The question is at what biaxial strain in the (001) plane the density of states near the Fermi level of TaNbRu2 (P4/mmm) equals 0.831 states/eV per atom, give or take 0.005 states/eV per atom. Each run is a PBEsol calculation in VASP 6.6.1. Only a fixed set of settings can be run here: -1.6, -0.8, 0, +0.8 and +1.6 %.

A first run at 0 % comes out at 0.873 states/eV per atom. That is too high. One run alone does not tell which way to go, so the next is at -1.6 %. It gives 0.828 states/eV per atom. That matches 0.831 states/eV per atom within the tolerance, so no more runs are needed.